For NiW3 (Cu3Au type), the thickness of a film with (111) faces is sought at which the work function comes to 5.116 eV within 0.004 eV. The runs use PBEsol in VASP. Calculations are available only at the following settings: 4.5, 6.7, 8.9 and 11.2 Å.

At 4.5 Å, the first run yields 4.786 eV.

A value that is too low at an extreme setting leaves one direction open. The search moves to 8.9 Å, which gives 5.106 eV.

The last step went the right way but not far enough, so the next run is at 11.2 Å. It gives 5.117 eV.

The result meets the target of 5.116 eV within the tolerance, so no further run is needed. The search took three runs.